# Finding the share of Sb replaced by P at which ScSb (rock salt) reaches the wanted entropy at 298 K

At what share of Sb replaced by P does the entropy at 298 K of ScSb (rock salt) come to 34.5 J/(K·mol of atoms), within 0.3 J/(K·mol of atoms)? The runs below, done with PBEsol in Quantum ESPRESSO 7.5, answer this. Keep in mind that we can run it at 0, 25, 50, 75 and 100 %, and at no other setting.

The first run was at 25 %, with a result of 33.5 J/(K·mol of atoms). That is too low, and from one run alone it isn't clear which way to go, so the second run was at 75 %. It gave 26.8 J/(K·mol of atoms). That went the wrong way. The next setting was 0 %, on the other side, and it gave 35.0 J/(K·mol of atoms). The search ends without a setting that meets the tolerance. The target of 34.5 J/(K·mol of atoms) falls between the results for 0 % and 25 %, which are neighbours among the available settings, yet neither is close enough. The nearer one is 0 %, with 35.0 J/(K·mol of atoms), and a straight line between the two results reaches the target at about 8 %.